The task in this entry is to find, among 9 crystals of three elements, one whose mean nearest-neighbour distance is 1.89 Å within 0.04 Å. Each candidate is calculated separately with PBE in CP2K 2026.2. The mean atomic mass of each candidate is already known and is listed below.

\begin{tabular}{lrr}
\hline
candidate & structure & mean atomic mass (u) \\
\hline
YGa5Co & P4/mmm & 71 \\
Si6Ge9Sn & P3m1 & 59 \\
AlIn2P3 & I-4m2 & 58 \\
Pb2PF & R-3m & 116 \\
ScFePd & Imma & 69 \\
Al4GaP5 & R3m & 33 \\
BaAl2Ga2 & Imm2 & 66 \\
LiSi2C4 & Amm2 & 16 \\
CoCuSi2 & Pmn2\_1 & 45 \\
\hline
\end{tabular}

Earlier results for crystals of three elements show that those with a higher mean atomic mass mostly have a larger mean nearest-neighbour distance, and I use this to guide the choice.

1. A first calculation, for AlIn2P3, gives a mean nearest-neighbour distance of 2.49 Å.
2. Since the result lies above the target, I choose a candidate with a lower mean atomic mass. It is LiSi2C4 (16 u), and the result is 1.69 Å.
3. On a straight line through the last two results the target lies at a mean atomic mass of about 26 u, so I go to Al4GaP5, which comes nearest among the rest at 33 u. It yields 2.39 Å.

After three runs, I have not found a suitable crystal. The results and the search rule place the mean atomic mass of the wanted crystal between 16 u and 33 u, and no candidate left untried lies in that interval. The nearest value I obtained was 1.69 Å, for LiSi2C4.